A crystal with a mean nearest-neighbour distance of 2.701 Å (tolerance 0.020 Å) is sought among 12 crystals that contain tellurium. Each candidate is calculated in turn, using LDA in CP2K.

The candidates are listed with their known mean atomic masses:

```
candidate     structure  mean atomic mass (u)
BiTe              P-3m1                   168
Cd4Te3Se             Cm                   114
NiTeSe             P3m1                    88
Zn2Cd2TeSe2S        R3m                    84
Cd4TeS3              Cm                    84
Na6TeC            P-6m2                    35
SnBi4Te7          P-3m1                   154
ScInTe3            P3m1                   109
Ge2Sb2Te3Se2         Cm                   103
Ga2In6Te6SeS         P1                   107
Ge2SnTe2Se         P3m1                   100
Mg2ZnCdTe4           Pm                    92
```

In earlier results for crystals that contain tellurium, the mean nearest-neighbour distance is mostly larger where the mean atomic mass is higher. This was taken as a guide for the search among crystals that contain tellurium.

1. First run, Ga2In6Te6SeS: mean nearest-neighbour distance 2.864 Å.
2. To bring the value down, Zn2Cd2TeSe2S is calculated (mean atomic mass 84 u, lower): 2.470 Å.
3. By the linear estimate, the mean atomic mass should be about 97 u. Nearest among the remaining crystals: Ge2SnTe2Se, 100 u, giving 2.830 Å.
4. From a straight line through the latest two points, a mean atomic mass of about 94 u is expected. Mg2ZnCdTe4 (92 u) is calculated next: 2.699 Å.

This crystal is the one sought, and the search ends here.